Dependence of the density of BiSb3Te4Se2 (Pm) on the share of Sb replaced by Sc

Calculations with PBE, performed in VASP, are used to find the share of Sb replaced by Sc at which BiSb3Te4Se2 (Pm) has a density of 5.707 g/cm³, allowing a deviation of 0.050 g/cm³. Calculations are available only at the settings 0, 33.3, 66.7 and 100 %.

The search begins at 33.3 %, where the result is 5.800 g/cm³.

Since the result is too high and its dependence on the setting is not yet known, a second calculation is made at 0 %, giving 6.141 g/cm³.

Moving the setting this way made the result worse, so the next run is placed on the other side, at 66.7 %, where it gives 5.562 g/cm³.

Although the target of 5.707 g/cm³ lies between the results for 33.3 % and 66.7 %, which are adjacent settings, neither result is within the tolerance. Of the two, 33.3 % comes closest, giving 5.800 g/cm³. Interpolating linearly between them, the target would be reached at about 46 %.